This workflow looks for the biaxial strain in its plane that brings the mean nearest-neighbour distance of BSb (single layer) to 2.1352 Å, with a tolerance of 0.0030 Å. The calculations use PBEsol in ABINIT 10.8.3. No run can be made at settings other than -1, 0, +1 and +2 %.

A first run is made at +1 %. It gives 2.1580 Å. So far the value is too high. It is known that stretching a crystal usually moves its atoms apart, and this points to 0 % as the next setting. The run there returns 2.1366 Å. That is close enough to the target of 2.1352 Å, and the search stops after two runs.